# Selecting by shear modulus among crystals of space group Cm

I sought, among 12 crystals of space group Cm, a crystal with a shear modulus of 256.73 GPa within 2.00 GPa. The shear modulus was computed with PBEsol in Quantum ESPRESSO, one candidate at a time. The following table summarises the mean nearest-neighbour distance of each candidate, taken from calculations carried out earlier.

```
candidate   mean nearest-neighbour distance (Å)
B4PN3                                      1.63
MgZnO2                                     1.97
ZnCd3Se4                                   2.54
In3SbAsP                                   2.61
AlGa2AsP2                                  2.37
MgCd3Se2S2                                 2.53
Mg2TeSe                                    2.63
Y2SiGeO7                                   1.78
Al2Se2S                                    2.33
GaInN2                                     2.00
Mg6SbAs3                                   2.68
Zn3CdO4                                    1.99
```

Among crystals of space group Cm, a larger mean nearest-neighbour distance has mostly gone together with a lower shear modulus in earlier results, and I let this guide my choice.

The search starts with In3SbAsP. Its shear modulus is 25.78 GPa. Since the value falls short of the target, the next candidate should have a smaller mean nearest-neighbour distance. I chose B4PN3 (1.63 Å) and obtained 255.66 GPa. The search is over: this is the crystal that meets the target of 256.73 GPa.